### Locating a chosen Debye temperature among crystals of space group P-3m1

Which of 13 crystals of space group P-3m1 has a Debye temperature of 323.54 K, within 10.00 K? To find out, the Debye temperature is calculated with SevenNet-l3i5 in SevenNet 0.13.0 for one candidate at a time.

Each candidate has a mean nearest-neighbour distance known from earlier calculations. These values appear in the following table.

| candidate | mean nearest-neighbour distance (Å) |
|---|---|
| ScInCu2O4 | 1.926 |
| HfMo2C3 | 2.211 |
| Al3CuPt | 2.486 |
| Dy2CF2 | 2.408 |
| Pb3Te2S | 3.158 |
| ScGa2InSe6 | 2.589 |
| ScGa2InS6 | 2.472 |
| TiTa2Co9 | 2.556 |
| La2YAl3O9 | 2.041 |
| TaW2N3 | 2.146 |
| ScGa2InO6 | 2.001 |
| NaLiTi4O6 | 2.118 |
| ScGa3Cu4O8 | 1.905 |

In the search that follows, one guide is the trend seen earlier for crystals of space group P-3m1: where the mean nearest-neighbour distance is larger, the Debye temperature is mostly lower. The first candidate is HfMo2C3, whose Debye temperature comes out at 527.35 K. The result lies above the target. The next candidate therefore has a larger mean nearest-neighbour distance, namely ScGa2InSe6 at 2.589 Å, and gives 156.53 K. Fitting a straight line to the last two results gives about 2.419 Å as the mean nearest-neighbour distance for the target. With 2.408 Å, Dy2CF2 is the nearest candidate left, and it comes out at 329.50 K. This meets the target: Dy2CF2 gives 329.50 K, after three runs in total.